Calculations with PET-OMat-S+D3(BJ) in UPET search 12 zinc-doped crystals that contain oxygen for a substitution energy of 3.76 eV, within 0.09 eV. One candidate is calculated at a time.

Earlier calculations give the change in volume per atom of each candidate. The table below lists them.

\begin{tabular}{lrrr}
\hline
candidate & crystal structure & defect & change in volume (\%) \\
\hline
GaInO3 & R32 & Zn-doped, cell of 40 atoms & -0.8 \\
LiAlO2 & P4\_12\_12 & Zn-doped, cell of 32 atoms & 2.5 \\
Sc2AlGaO6 & R3 & Zn-doped, cell of 40 atoms & 0.7 \\
In2O3 & R-3c & Zn-doped, cell of 30 atoms & -1.0 \\
LaGaO3 & R-3c & Zn-doped, cell of 30 atoms & 0.9 \\
GaAgO2 & Pna2\_1 & Zn-doped, cell of 32 atoms & -0.2 \\
Al3InO6 & R3 & Zn-doped, cell of 40 atoms & -0.7 \\
NaLaO2 & R-3m & Zn-doped, cell of 28 atoms & -0.3 \\
ScInSi2O7 & C2 & Zn-doped, cell of 44 atoms & -0.6 \\
TaInO4 & P2/c & Zn-doped, cell of 24 atoms & -1.6 \\
SiO2 & P4\_2/mnm & Zn-doped, cell of 24 atoms & 4.3 \\
Li7TaO6 & R3 & Zn-doped, cell of 28 atoms & 2.8 \\
\hline
\end{tabular}

The search was guided by earlier results for zinc-doped crystals that contain oxygen. In these, the substitution energy is mostly higher where the change in volume per atom is larger. Zn-doped ScInSi2O7 is calculated first. Its substitution energy comes out as 1.80 eV. The result is too low. The next crystal, Zn-doped LaGaO3, has a larger change in volume per atom of 0.9 %. It yields 2.49 eV. From the last two results, a linear estimate gives a change in volume per atom of about 3.7 %. The next candidate is Zn-doped SiO2, with 4.3 %. It gives 8.06 eV. This lies above the target. A smaller change in volume per atom is needed. Zn-doped LiAlO2 has 2.5 % and gives 3.79 eV. This crystal is therefore the one sought.